Target: volume per atom of VN (rock salt) equal to 8.59 Å³ ± 0.01 Å³, varying the pressure. Method: PBE, run in the unnamed code. Runs can be performed at 0, 0.3, 3, 5 and 7.5 GPa, and at no other setting.

At 0 GPa the calculation yields 8.72 Å³. Present result: too high. Relevant relation: pressure lowers the volume per atom. Next setting: 3 GPa. Result at 3 GPa: 8.64 Å³.

From the last two runs a linear estimate gives about 4.88 GPa, so the next run is at 5 GPa, the nearest setting to it. It returns 8.59 Å³. The tolerance is met, and no further runs are needed. The search took three runs.